Using SIESTA 5.4.2 with vdW-DF-C09, runs for ScInAsI (P-6m2) at different values of pressure are made until the density comes within 0.03 g/cm³ of 5.36 g/cm³. Only 0, 1, 2 and 3 GPa are available as settings for the runs.

A first run is made at 0 GPa and gives 4.86 g/cm³.

Current result is too low, and pressure raises the density. That points to 2 GPa, which comes out at 5.24 g/cm³.

From the last two runs, a linear estimate gives roughly 2.6 GPa. The closest setting that can be run is 3 GPa, and it yields 5.37 g/cm³.

Close enough to 5.36 g/cm³. Done after three runs.